Search over biaxial strain in the (0001) plane for a wanted in-plane stress of WMoSeS3 (P3m1)

The question addressed is which biaxial strain in the (0001) plane gives WMoSeS3 (P3m1) an in-plane stress of 2.552 GPa to within 0.500 GPa. The answer comes from a series of LDA calculations in GPAW 26.7.0. Runs are possible only at the following settings: -1.6, -0.8, +0.8 and +1.6 %.

Starting at +1.6 %, the workflow obtains 4.383 GPa. The latest result is too high. The next setting is taken from the side indicated by the fact that more stretching needs more tensile stress, so the search proceeds to +0.8 %, where the value is 2.251 GPa. With this, the target of 2.552 GPa is met within the tolerance, and no further runs are needed. An interpolation between the calculated points places the exact value of 2.552 GPa at about +0.913 %.